### The biaxial strain in the (001) plane at which Cr4AlCuS8 (F-43m) attains a chosen mean nearest-neighbour distance

We ask at which biaxial strain in the (001) plane the mean nearest-neighbour distance of Cr4AlCuS8 (F-43m) reaches 2.3097 Å, within 0.0009 Å, and answer this with CHGNet 0.3.0 calculations in the chgnet package. Runs are available at -1.5, -0.75, 0, +0.75 and +1.5 % and at no other settings.

Our first calculation was done at +1.5 %. It yields 2.3212 Å. The value so far is too high. Since stretching a crystal usually moves its atoms apart, the next run moved to +0.75 %, which gave 2.3178 Å.

From a straight line through the last pair of results, the target should be reached near -1.04 %. The nearest setting available to us is -0.75 %, and it yields 2.3091 Å. This is close enough to 2.3097 Å to satisfy the tolerance, and the search stops at this point.